Locating a chosen band gap among crystals that contain gallium

Calculations with HSE03, carried out in VASP for one candidate after another, are used to find which of 15 crystals that contain gallium has a band gap of 5.353 eV within 0.200 eV. The crystal structures had been relaxed beforehand with PBEsol. As a guide, the known mean atomic mass of each candidate is collected in the table that follows.

```
candidate,structure,mean atomic mass (u)
GaAlAs2,P3m1,62
GaInBi2,R3m,151
GaN,zinc blende,42
GaAsO4,P3_121,35
Al2GaSb2As,Imm2,74
GaAgO2,P6_3/mmc,52
ScGaO3,R3c,33
AlGa5PN5,P3m1,40
AlGaInAs3,P3m1,73
Ga4AsP3,Amm2,56
GaInAs2,R3m,84
Al4GaP5,R3m,33
GaSb,wurtzite,96
Sc2GaN3,P3m1,34
AlGaIn2As4,Cm,78
```

In the search that follows, one guide is the trend seen earlier for crystals that contain gallium: where the mean atomic mass is higher, the band gap is mostly smaller.

We begin with AlGaIn2As4, which gives 0.781 eV.

This is too low, so a crystal with a lower mean atomic mass comes next: ScGaO3, with 33 u. It gives 5.402 eV.

This crystal is the one sought, and the search ends after two runs.